Biaxial strain in the (100) plane as a control on the mean nearest-neighbour distance of Si10GeSn (Cm)

Calculations with MACE-MPA-0 in MACE 0.3.16 are used to determine the biaxial strain in the (100) plane at which Si10GeSn (Cm) has a mean nearest-neighbour distance of 2.379 Å, to within 0.002 Å. No settings other than -3, -2, -1 and 0 % were considered in the runs.

At 0 %, the initial run returns 2.392 Å. The current value is too high, and the physics offers a clear guide here: stretching a crystal usually moves its atoms apart. Following this, the search turns to -2 %, where the value is 2.366 Å. A linear estimate from the last two results places the target near -1.0 %. We therefore run at -1 %, the closest available setting, and obtain 2.379 Å. The value falls within the tolerance, and the search stops here, having used three runs.